## Search for a target effective electron mass among crystals of space group Cm

This entry documents a search among 9 crystals of space group Cm for an effective electron mass of 0.35 mₑ (tolerance 0.01 mₑ), evaluating candidates individually with GLLB-SC in GPAW 26.7.0. The geometries used here were obtained from an earlier relaxation with r2SCAN. Values of band gap from earlier calculations are available for all candidates and are shown here.

```json
[
  {"candidate": "ZnCd3HgSe5", "band gap (eV)": 0.943},
  {"candidate": "GaAlN2", "band gap (eV)": 4.640},
  {"candidate": "Ga5InN6", "band gap (eV)": 2.258},
  {"candidate": "Zn3HgTe2Se2", "band gap (eV)": 0.755},
  {"candidate": "Zn4TeS3", "band gap (eV)": 1.721},
  {"candidate": "Hf2Pt2SeS7", "band gap (eV)": 1.076},
  {"candidate": "Ga4As3F3", "band gap (eV)": 1.571},
  {"candidate": "YScIn2N4", "band gap (eV)": 2.203},
  {"candidate": "BaMgI2F2", "band gap (eV)": 4.990}
]
```

In earlier results for crystals of space group Cm, the effective electron mass was mostly larger when the band gap was larger. This tendency is used to select among the candidates.

Calculated first, Hf2Pt2SeS7 has an effective electron mass of 0.42 mₑ.

As the result exceeds the target, the next candidate should have a smaller band gap. Zn3HgTe2Se2, with 0.755 eV, yields 0.07 mₑ.

On a straight line through the last two points, the target corresponds to a band gap of approximately 1.012 eV. The nearest remaining crystal, ZnCd3HgSe5 (0.943 eV), gives 0.07 mₑ.

The search closes here without a result. According to the results collected and the rule used to guide the search, a crystal meeting the aim would have a band gap from 0.943 eV to 1.076 eV, and no untried candidate lies in this range. The closest approach, 0.42 mₑ, belongs to Hf2Pt2SeS7.